The question considered here is at which strain along [1-100] under uniaxial stress the volume per atom of VB2 (P6/mmm) reaches 7.669 Å³, to within 0.008 Å³. It is answered by calculations with PBEsol in CP2K 2026.2. The available settings are restricted to -1.6, -0.8, 0, +0.8 and +1.6 %, and no intermediate values can be computed.

The search begins at 0 %, where the value obtained is 7.707 Å³. The next run uses −1.6 % and gives 7.629 Å³. This setting was chosen because the value so far was too high, and stretching a crystal usually gives it more volume. According to a straight line through the last two points, the target lies at about −0.78 %. Of the available settings, −0.8 % is nearest. It yields 7.668 Å³. It agrees with the target of 7.669 Å³ within the tolerance, which concludes the search.